At what pressure does the density of InP (wurtzite) come to 4.89 g/cm³? A result within 0.01 g/cm³ is accepted, and each run is made with PBEsol in GPAW. Only a limited set of settings is available for the calculations, namely 0, 0.5, 1 and 1.5 GPa.

A starting value of 4.78 g/cm³ is obtained at 0 GPa. It is known that pressure raises the density. With the current value too low, the setting is therefore moved to 0.5 GPa, and 4.82 g/cm³ is obtained. From a linear estimate based on the last two results, the target should be reached near 1.37 GPa. The run is therefore made at 1.5 GPa, the closest setting available, and 4.89 g/cm³ is obtained. Since this lies within the tolerance, no further run is needed.